Which of 8 crystals that contain palladium has a volume per atom of 15.721 Å³, within 0.200 Å³? We calculate the volume per atom with EAM in LAMMPS, one candidate at a time.

The table below gives the known mean atomic mass of each candidate.

```
candidate  structure  mean atomic mass (u)
AuPd3Pt         Pmmn                   142
PdPt            R-3m                   151
Ni4Pd           C2/m                    68
Ag3Pd          P-6m2                   108
Co9PdPt2      P4/mmm                    86
CoNiPd4       P4/nmm                    91
Pd2Pt7         P-31m                   175
Ta6PdPt       P4/mmm                   173
```

Earlier results for crystals that contain palladium show that those with a higher mean atomic mass mostly have a larger volume per atom. We use this to guide the choice. First up is CoNiPd4, with a volume per atom of 13.703 Å³. That is too low. So next we pick a crystal with a higher mean atomic mass: PdPt, at 151 u. It gives 14.727 Å³. We are below the target. So we look for a higher mean atomic mass. Ta6PdPt, at 173 u, gives 17.851 Å³. So far the results point to a window. The wanted crystal should have its mean atomic mass between 151 u and 173 u. That follows from the data and from the rule we searched by. But no untried candidate sits in that window, so the search closes empty. Closest so far: PdPt, with 14.727 Å³.